Calculations with PBE in CP2K are used to determine the biaxial strain in the (0001) plane at which MgO (R-3m) attains a minimum direct gap of 3.94 eV, to within 0.02 eV. It should be said that the structures were not relaxed in these calculations but had been relaxed beforehand with PBEsol. Runs are possible at no settings other than 0, +0.5, +1 and +1.5 %, so the question can be answered only to within the spacing of this set.

Starting at 0 %, one obtains 4.07 eV.

The search began at an end of the available settings, where the result proved too high. With every remaining option on the opposite side, the natural next step was +0.5 %, and it produced 3.94 eV.

The result falls within the tolerance of the target, and the search is complete after two runs.